Among 12 crystals that contain bismuth, one with a net spin moment per atom of 0.33 μB to within 0.05 μB is sought. Each candidate in turn is calculated with PBEsol in Quantum ESPRESSO.

From earlier calculations, the volumes per atom of the candidates are as follows.

```
candidate,structure,volume per atom (Å³)
ScTiAlBiO6,R3,11.293
MnBiO3,R3,11.894
ScFeBi2O6,R3,12.894
MnPtBi,P4_2/mmc,21.565
Sr2FeBiO6,Fm-3m,13.367
Ti2AlBiO6,R3,10.964
SrFe2Bi2,I4/mmm,23.322
Mg2VBiN4,I-4m2,11.140
TiRu2BiO6,R3,11.519
Sr2RuBiO6,Fm-3m,14.560
AlRuBi2O6,R-3,11.464
Na2Mn2BiAs,P4mm,22.136
```

Among crystals that contain bismuth, a larger volume per atom has mostly gone together with a larger net spin moment per atom in earlier results, and the choice of candidates follows this trend.

The search starts with TiRu2BiO6, which gives 0.10 μB. This is too low, so a crystal with a larger volume per atom comes next: Sr2FeBiO6, with a volume per atom of 13.367 Å³. It gives 0.30 μB. This meets the target: Sr2FeBiO6 gives 0.30 μB, close enough to 0.33 μB.